Here we search for the share of S replaced by Se at which the mean nearest-neighbour distance of Zn2CdHgS4 (Pm) equals 2.3893 Å to within 0.0050 Å, using Stillinger-Weber in LAMMPS. Calculations are only available at the following settings: 0, 25, 50, 75 and 100 %.

Our first run is at 25 % and gives 2.4223 Å. The value is too high. With a single run we cannot yet tell the direction, so the next run is at 50 %, which gives 2.4370 Å. Since the last step made things worse, the next run is on the other side, at 0 %, and it gives 2.3865 Å. That is inside the tolerance for a target of 2.3893 Å, so we stop after three runs. Between the runs, an interpolation puts exactly 2.3893 Å at roughly 2.0 %.